**Biaxial strain in the (10-10) plane required for a chosen volume per atom in AlGaSbP (R3m)**

We looked for the biaxial strain in the (10-10) plane that brings the volume per atom of AlGaSbP (R3m) to 26.66 Å³ (tolerance 0.10 Å³), calculating with PBE in SIESTA. We can carry out calculations at -3, -1.5, 0, +1.5 and +3 %, and at no other settings.

We started at 0 %, which gives 25.52 Å³.
At this stage the value is too low. Given that stretching a crystal usually gives it more volume, the next setting is +3 %, at 26.63 Å³.
This is close enough to 26.66 Å³, and the search ends after two runs.